Using EAM as run in LAMMPS, calculations are performed for AlMo3 (Immm) at several values of the share of Mo replaced by W until its density lies within 0.400 g/cm³ of 9.082 g/cm³. Only the settings 0, 33.3, 66.7 and 100 % are available for the runs.

At 33.3 %, the first run gives a value of 10.315 g/cm³. This is too high, and a single run does not show which way the setting should move, so a second run is made at 66.7 %. It gives 12.477 g/cm³.

The last two runs define a straight line that crosses the target at about 14 %. Of the available settings, 0 % is closest, and it yields 8.106 g/cm³. The search ends without a setting that meets the target of 9.082 g/cm³. It lies between the results of 0 % and 33.3 %, two neighbouring settings, and neither is close enough. The nearer one is 0 %, which gives 8.106 g/cm³. Joining the two results by a straight line, one would expect to reach the target at about 15 %.